Finding the biaxial strain in the (001) plane that gives EuGa4 (I4/mmm) a target mean nearest-neighbour distance

The aim was a mean nearest-neighbour distance of 2.755 Å for EuGa4 (I4/mmm), to within 0.001 Å, by adjusting the biaxial strain in the (001) plane. The calculations used PET-OMat-S in UPET. Calculations can only be run at the following settings: 0, +1.5, +3 and +4.5 %.

At 0 %, the calculation gives 2.726 Å.

At this point the result is too low. It is known that stretching a crystal usually moves its atoms apart, so the search moves to +1.5 %. This gives 2.740 Å.

Drawing a straight line through the two most recent points puts the target near +3.1 %, so the next run is at +3 %, the closest setting available, and it yields 2.752 Å.

Going further in the same direction, at +4.5 %, the result was 2.755 Å.

This agrees with 2.755 Å within the tolerance, so no further runs are needed.